The task is to find the biaxial strain in the (0001) plane at which SiGe (R-3m) has a band gap of 0.21 eV, to within 0.01 eV. The band gap is calculated with PBEsol in FLEUR MaX-R8.1. Keep in mind that the crystal can be computed at -1, -0.5, 0, +0.5 and +1 % only.

A first run is made at 0 %, and it gives 0.32 eV. The value is above the target. With only one run, the direction is not yet known, so we try −0.5 % as well and obtain 0.27 eV. From a straight line through the two latest points, the target should be near −1.10 %. At −1 %, the nearest possible setting, we get 0.21 eV. No more runs are needed, since this result is within the tolerance of the target.